Goal: find the biaxial strain in the (0001) plane at which MoSeS (P6_3mc) has a mean nearest-neighbour distance of 2.438 Å (±0.001 Å). All runs used LDA in Quantum ESPRESSO 7.5. Runs are only available at 0, +0.75, +1.5 and +2.25 %.

The first run, at 0 %, gives 2.423 Å.

So far the result is too low. Because stretching a crystal usually moves its atoms apart, the setting moves to +1.5 %, which gives 2.433 Å.

The last two runs, joined by a straight line, put the target near +2.25 %. The closest available, +2.25 %, gives 2.438 Å.

This is within the tolerance, and the search is done.

Full list of runs, in the order in which they were done:

\begin{tabular}{lr}
\hline
strain (\%) & mean nearest-neighbour distance (Å) \\
\hline
0 & 2.423 \\
1.5 & 2.433 \\
2.25 & 2.438 \\
\hline
\end{tabular}